In this example we ask at which biaxial strain in the (0001) plane the in-plane stress of MgZnO2 (P3m1) reaches 3.7 GPa, within 0.4 GPa. We answer the question with calculations using PET-OMat-S in UPET. In the present case, a calculation can be run at -2, -1, +1 and +2 % only.

Our starting point is −2 %, which gives −4.2 GPa. The current value is too low. From physics we expect the following: more stretching needs more tensile stress. Following this, we continue with +1 % and obtain 1.9 GPa. Assuming a straight line through the two most recent points, we expect the target at about +1.9 %. The run at +2 %, the nearest available setting, gives 3.5 GPa. The result meets the target of 3.7 GPa within the tolerance, and no further runs are needed.